We want the share of Ag replaced by Li at which AlAgTe2 (P3m1) has a volume per atom of 26.592 Å³, give or take 0.020 Å³. To find it we run r2SCAN calculations with the unnamed plane-wave code. Now, runs can be done at 0, 33.3, 66.7 and 100 %, but not at any other setting.

First we try 0 %. That gives 27.012 Å³. The first run lay at the limit of the available settings, and its value is too high. Of the settings left, 66.7 % is taken next. The result is 26.816 Å³. That moved the right way but not far enough, so we go further, to 100 %, and get 26.605 Å³. That is within the tolerance of the target, so the search stops here.

The following table lists each of these runs, from the first one to the last.

| share replaced (%) | volume per atom (Å³) |
|---|---|
| 0 | 27.012 |
| 66.7 | 26.816 |
| 100 | 26.605 |